The lattice parameter a of RbHgBr3 (cubic perovskite) is to reach 5.3978 Å, within 0.0090 Å, by a suitable choice of pressure. Calculations with r2SCAN+D3(BJ) in VASP find it. Only the settings 0, 1, 2, 3 and 4 GPa can be used for runs.

We begin at 0 GPa and obtain 5.5431 Å.

The value is too high. We know that pressure usually shortens the lattice parameters, so 2 GPa is the setting to try, and it yields 5.4367 Å.

By a straight line through the last two runs, the target lies at about 2.7 GPa. Running 3 GPa, the closest available, yields 5.3936 Å.

This is within the tolerance, and the search stops here, after three runs.